Screening of crystals that contain zirconium with respect to maximum zone-centre phonon frequency without LO shift

Among 9 crystals that contain zirconium, the one with a maximum zone-centre phonon frequency without LO shift of 233.27 cm⁻¹, within 8.00 cm⁻¹, was sought. The maximum zone-centre phonon frequency without LO shift was calculated for one candidate at a time at the PET-MAD-S 1.6 level with UPET.

Earlier calculations provide the volume per atom for every candidate. These values are given below.

```
candidate   structure  volume per atom (Å³)
ZrAlPd           Imma                  16.9
Zr3Nb3C2N4       P4mm                  11.7
ZrCdAu6Se6         R3                  25.4
Zr2NbCN2         Imm2                  12.0
ZrIrSi2        Pmn2_1                  15.4
ZrTi2WSi8        Amm2                  14.6
ZrHfTi2N4        R-3m                  10.7
ZrTiC2         P4/mmm                  11.8
ZrHf2C2N         I4mm                  12.4
```

Candidates were selected with the help of earlier results for crystals that contain zirconium, which show that a larger volume per atom mostly coincides with a lower maximum zone-centre phonon frequency without LO shift. The first candidate was ZrHf2C2N, for which a maximum zone-centre phonon frequency without LO shift of 578.62 cm⁻¹ was obtained. The result lay above the target. Accordingly, a candidate with a larger volume per atom was selected, namely ZrCdAu6Se6 (25.4 Å³), which gave 238.07 cm⁻¹. Agreement within the tolerance was thereby obtained, and the search among the crystals was ended after two runs.